Among 12 crystals that contain antimony, the aim is to find one with an effective hole mass of 0.77 mₑ, within 0.05 mₑ. The effective hole mass is calculated with r2SCAN+rVV10 in VASP, one candidate at a time. All calculations start from structures that had been relaxed with r2SCAN+D3(BJ). The starting point is the minimum direct gap of each candidate, taken from earlier calculations. The table lists them.

<table>
<tr><th>candidate</th><th>minimum direct gap (eV)</th></tr>
<tr><td>BiSb3Te2Se4 (Cm)</td><td>0.67</td></tr>
<tr><td>NaSbP2Se6 (C2)</td><td>1.59</td></tr>
<tr><td>Bi5Sb3Se12 (Pm)</td><td>1.16</td></tr>
<tr><td>Bi2Sb4Te8Se (Cm)</td><td>0.45</td></tr>
<tr><td>SbSBr (Pnma)</td><td>2.09</td></tr>
<tr><td>Ge3Sb2O9 (P6_3/m)</td><td>3.83</td></tr>
<tr><td>AuSbP2Se6 (C2)</td><td>1.38</td></tr>
<tr><td>BiSbTeSe2 (R3m)</td><td>0.77</td></tr>
<tr><td>Sc2BiSbTe6 (Pm)</td><td>0.97</td></tr>
<tr><td>InSbTe2Se (R3m)</td><td>0.42</td></tr>
<tr><td>SbSCl (Pnma)</td><td>2.04</td></tr>
<tr><td>BiSbTe2Se (P2_1/m)</td><td>0.34</td></tr>
</table>

Among crystals that contain antimony, the minimum direct gap and the effective hole mass mostly rise together, according to earlier results. The search uses this relation.

First, Ge3Sb2O9 is examined. Its effective hole mass is 1.51 mₑ. Too high a value calls for a smaller minimum direct gap. The candidate SbSBr, with 2.09 eV, is calculated next and gives 0.74 mₑ. With 0.74 mₑ, SbSBr meets the target. The search ended after two runs.